### Looking through crystals that contain tellurium for the right elastic constant C11

The task is to find which of 13 crystals that contain tellurium has an elastic constant C11 of 51.08 GPa, within 4.00 GPa. We shall calculate the elastic constant C11 with PET-OMat-S+D3(BJ) in UPET, taking one candidate after another.

From earlier calculations we already know the formation energy of each candidate:

| candidate | structure | formation energy (eV/atom) |
|---|---|---|
| MoTeSe | P-6m2 | -0.46 |
| Ga4Te2SeS | P3m1 | -0.42 |
| Mo4Te3Se5 | P3m1 | -0.51 |
| Bi6TeSe5 | P3m1 | -0.30 |
| ScSbTe2S | R3m | -0.70 |
| Mg5TeSe4 | I-4m2 | -1.13 |
| GaTlTeSe | P-6m2 | -0.24 |
| InAgHg2Te4 | I-42m | -0.14 |
| Cd4Te3Se | P-43m | -0.39 |
| Al6Ga2Te2Se3S3 | P3m1 | -0.58 |
| MgZnCd2Te4 | P3m1 | -0.46 |
| MgZn2Cd2Te5 | R3m | -0.44 |
| BiAsTe2Se | R3m | -0.16 |

Among crystals that contain tellurium, a higher formation energy has mostly gone with a lower elastic constant C11 in earlier results, and this helps us decide what to try next.

We begin with MoTeSe, which gives an elastic constant C11 of 146.70 GPa. We are above the target, so we go to BiAsTe2Se, whose formation energy is higher at -0.16 eV/atom. This gives 72.58 GPa. Too high. Following the rule of thumb, we move to a higher formation energy and try InAgHg2Te4 (-0.14 eV/atom), which gives 51.08 GPa. That is close enough to the target of 51.08 GPa, so the search ends with this crystal.